BaSrTi2O6 (R3m): which biaxial strain in the (0001) plane gives a minimum direct gap of 2.085 eV, to within 0.010 eV? Calculations with PBEsol in VASP should answer this. Only -2, -1, 0, +1 and +2 % can be run, and nothing else is available.

At 0 % the result is 2.049 eV.

That is below the target. With only one point the direction is unclear, so a second run at +1 %, giving 2.110 eV. No setting meets the tolerance. 0 % and +1 % are neighbours and the target of 2.085 eV lies between their results, but neither is close enough. Closest is +1 %, at 2.110 eV. A straight line between the two reaches the target at about +0.6 %.